### Finding the pressure that gives InTlSe2 (I4/mcm) its desired change in volume per atom

At which pressure does the change in volume per atom of InTlSe2 (I4/mcm) reach -6.99 %, within 0.40 %? Calculations with LDA in Quantum ESPRESSO 7.5 are used to answer this question. Calculations are available only at the following settings: 1.5, 3, 4.5 and 6 GPa.

Starting at 4.5 GPa gives a value of -9.31 %. The result is too low. To learn which way the value moves, a second calculation is made at 3 GPa, which returns -6.78 %. That is close enough to the target of -6.99 %, so the search stops after two runs. Between the runs, the value should pass through exactly -6.99 % at approximately 3.12 GPa.